Using PET-OMAD-S+D3(BJ) in UPET 0.3.1, we calculate the maximum zone-centre phonon frequency without LO shift of 12 crystals of two elements one at a time until one reaches 456 cm⁻¹, within 30 cm⁻¹.

The table lists the mean nearest-neighbour distance of every candidate, taken from earlier calculations.

| candidate | structure | mean nearest-neighbour distance (Å) |
|---|---|---|
| SnS2 | rutile | 2.4972 |
| WSe2 | P6_3/mmc | 2.5105 |
| AlAs | wurtzite | 2.4332 |
| GeC | zinc blende | 1.9647 |
| SrC2 | C2/c | 1.7409 |
| NbP | I4_1md | 2.4899 |
| Si3N4 | P6_3/m | 1.7302 |
| RuS2 | Pa-3 | 2.2233 |
| CdSe | wurtzite | 2.6058 |
| MgF2 | rutile | 1.9759 |
| Sb2Se3 | R-3m | 2.8071 |
| BeO | P4_2/mnm | 1.6093 |

Among crystals of two elements, a larger mean nearest-neighbour distance mostly goes with a lower maximum zone-centre phonon frequency without LO shift, according to earlier results. This guides our next pick.

Our first choice, SrC2, yields 1871 cm⁻¹.

That is too high, so we turn to a crystal with a larger mean nearest-neighbour distance: CdSe, with 2.6058 Å. It gives 195 cm⁻¹.

A linear estimate from the last two results points to a mean nearest-neighbour distance of about 2.4711 Å. We take NbP, at 2.4899 Å the closest remaining candidate, and obtain 402 cm⁻¹.

A straight line through the last two results puts the target at a mean nearest-neighbour distance of about 2.4597 Å. Of the candidates left, AlAs comes nearest (2.4332 Å), and it gives 365 cm⁻¹.

The value for AlAs departs from the target, against expectation. We keep in mind that the mean nearest-neighbour distance is only a guide, and go on. Since the value lies below the target, we move to a smaller mean nearest-neighbour distance and take RuS2, at 2.2233 Å. It yields 437 cm⁻¹.

So this is the crystal we want. The search takes five runs in total.